### Locating a crystal of a given effective electron mass among crystals that contain germanium

We ask which of 9 crystals that contain germanium has an effective electron mass of 0.26 mₑ, within 0.04 mₑ, and calculate the effective electron mass one candidate at a time with PBEsol+U in SIESTA 5.4.2. Before these calculations, we relax the crystal structures with PBEsol. Each candidate already has a calculated band gap, shown in the table.

| candidate | structure | band gap (eV) |
|---|---|---|
| Zr3GeO8 | P-43m | 3.980 |
| Ti3GeO8 | P2 | 2.420 |
| ZrGeO4 | P-4m2 | 0.952 |
| GeSn3O8 | P2 | 1.023 |
| Si3GeO8 | P2 | 4.124 |
| Hf2SiGeO8 | I-4m2 | 4.766 |
| Si3GeO8 | C2 | 4.776 |
| HfTiGe2O6 | P4/mmm | 1.143 |
| TiGe2SnO6 | P4mm | 1.028 |

The choice follows a trend in earlier results for crystals that contain germanium: a larger band gap usually comes with a larger effective electron mass.

For Hf2SiGeO8, the first candidate, we obtain an effective electron mass of 0.56 mₑ. Since the value lies above the target, we choose a smaller band gap and calculate Zr3GeO8 (3.980 eV), which gives 2.06 mₑ. With Zr3GeO8, the value moves away from the target despite the rule of thumb. The band gap is thus not the only factor, and we go on. Since the value lies above the target, we choose a smaller band gap and calculate ZrGeO4 (0.952 eV), which gives 0.25 mₑ. The calculation on ZrGeO4 gives 0.25 mₑ, which meets the target of 0.26 mₑ. The search ends after three runs.